Among 12 crystals of space group R3m, we seek one with a Young's modulus of 280.75 GPa within 10.00 GPa. The calculations use PET-OMAD-S as implemented in UPET 0.3.1, one candidate at a time.

The table gives the mean nearest-neighbour distance of the candidates, taken from earlier calculations.

```
candidate    mean nearest-neighbour distance (Å)
ScAgSeS                                   2.6395
Ge4SnPb4C                                 2.5775
Ga2In3Sb4N                                2.5123
Be2Pb2AsP3                                2.3295
Sc2Al2GaN5                                1.9439
AlBN2                                     1.6424
In2SbAs                                   2.6869
Mg3BeSeS3                                 2.3296
TiMoCN                                    2.1072
InCuTeS                                   2.4146
AlIn4Sb2As3                               2.6215
Mg2Cd2HgTe5                               2.7990
```

Previous results on crystals of space group R3m indicate that the Young's modulus is mostly lower where the mean nearest-neighbour distance is larger. The search relies on this trend.

1. We compute TiMoCN first and obtain 407.69 GPa.
2. This exceeds the target. The next candidate has a larger mean nearest-neighbour distance. We choose InCuTeS, with 2.4146 Å, which yields 40.63 GPa.
3. We draw a straight line through the last two results. It places the target near a mean nearest-neighbour distance of 2.2135 Å. The nearest remaining candidate, Be2Pb2AsP3 at 2.3295 Å, gives 83.62 GPa.

A total of three runs did not yield the wanted crystal. The search rule, together with these results, points to a mean nearest-neighbour distance between 2.1072 Å and 2.3295 Å. None of the untried candidates has a mean nearest-neighbour distance within these bounds. The result closest to the target was that of TiMoCN, at 407.69 GPa.